## Looking through films with (100) faces that contain silicon for a given work function

Here we search among 8 films with (100) faces that contain silicon for one with a work function of 4.0 eV, within 0.1 eV. Each candidate is calculated in turn with LDA in VASP 6.6.1.

The table below gives the mean nearest-neighbour distance for each candidate, as obtained in earlier calculations.

```
candidate        crystal structure                    film  mean nearest-neighbour distance (Å)
CoPt2IrSi4(100)                  –  7 Å, Co at the surface                                 2.26
NaAlSi(100)                 P4/nmm                   6.1 Å                                 2.68
SiPbO4(100)                 Pmn2_1                   4.5 Å                                 1.82
TiTaSi4(100)                  Pmma                   3.6 Å                                 2.44
WMoSi4(100)                   C2/m                   7.8 Å                                 2.52
Co3Ni2Si10(100)               C2/m                  10.8 Å                                 2.26
ZrPtSi2(100)                Pmn2_1                   4.1 Å                                 2.49
SrSi(100)                     Cmcm                   7.1 Å                                 2.79
```

Previous results for films with (100) faces that contain silicon point to a simple trend, in which those with a larger mean nearest-neighbour distance mostly have a smaller work function. The choice of candidates follows this trend.

1. We start with SiPbO4(100), which gives 7.5 eV.
2. The value is too high. NaAlSi(100) has a larger mean nearest-neighbour distance, namely 2.68 Å, so it comes next, giving 4.0 eV.

With this result inside the tolerance, the search has found its crystal after two runs.